# Matching a wanted defect formation energy within point defects in crystals that contain thallium

Among 10 point defects in crystals that contain thallium, one is sought whose defect formation energy is −1.1 eV within 0.1 eV. Calculations with PET-MAD-S 1.6 in UPET 0.3.1 are run on one candidate after another. From earlier calculations, we already know the outward shift of the neighbours of every candidate. The table lists them.

| candidate | crystal structure | defect | mean outward shift of neighbours (Å) |
|---|---|---|---|
| Tl3AsSe3 | R3m | As vacancy, cell of 27 atoms | −0.729 |
| GaTlSeS | – | Tl-on-Ga antisite, sheet, cell of 36 atoms | 0.484 |
| MgTl | CsCl type | Mg vacancy, cell of 31 atoms | −0.146 |
| TlBi2 | P6/mmm | Bi vacancy, cell of 35 atoms | 0.020 |
| RbTlTe | Pnma | Tl-on-Rb antisite, cell of 24 atoms | −0.044 |
| YTlS2 | R-3m | Y-on-Tl antisite, cell of 28 atoms | −0.242 |
| TlPd5As | P4/mmm | Tl-on-Pd antisite (12-fold site), cell of 28 atoms | 0.044 |
| Tl3SbS3 | R3m | Sb vacancy, cell of 27 atoms | 1.120 |
| TlBiSe2 | R-3m | Bi-on-Tl antisite, cell of 28 atoms | −0.195 |
| TlAuP2 | R3m | Au vacancy, cell of 27 atoms | −0.736 |

In earlier results for point defects in crystals that contain thallium, the defect formation energy was mostly higher where the outward shift of the neighbours was larger. This helps decide which candidate to try.

The search opens with the As vacancy in Tl3AsSe3, whose defect formation energy is 1.4 eV. That is above the target. A crystal with a smaller outward shift of the neighbours should help, so the Au vacancy in TlAuP2 (−0.736 Å) is next, giving −1.1 eV. That matches −1.1 eV within the tolerance, so this is our crystal.